# Looking through crystals that contain nitrogen for a target minimum direct gap

You wanted to know which of the 8 crystals that contain nitrogen has a minimum direct gap of 1.529 eV, within 0.060 eV. Since the minimum direct gap has to be calculated for one candidate at a time, I ran them one after another with r2SCAN+rVV10 in VASP. The crystal structures themselves had been relaxed beforehand with r2SCAN. For every candidate the mean atomic mass was already available, as the table below shows.

```
candidate           mean atomic mass (u)
Sc3GaInN5 (R3m)                     38.9
La2HfSe2N2 (P-6m2)                  91.8
KN3 (P4/mmm)                        20.3
YSc4N5 (R-3m)                       33.9
HfSi2N4 (Imma)                      41.5
YInN2 (I4_1/amd)                    57.9
YIn4N5 (I4/mmm)                     61.8
Hf3Ge3N8 (P-6)                      61.8
```

Among crystals that contain nitrogen, a higher mean atomic mass has mostly gone with a smaller minimum direct gap in earlier results, which helped decide which candidate to try. My first choice was HfSi2N4, and its minimum direct gap turned out to be 1.132 eV. Being too low, the result pointed to a crystal with a lower mean atomic mass. That was YSc4N5, at 33.9 u, with a result of 1.165 eV. The value fell short, so I went on to KN3, whose mean atomic mass of 20.3 u is lower. It came out at 4.018 eV. After three runs, the search has come up empty. Going by the results so far and the rule we used to pick candidates, the crystal we want should have a mean atomic mass between 20.3 u and 33.9 u, but none of the untried candidates falls in that range. The closest we got was YSc4N5's, at 1.165 eV.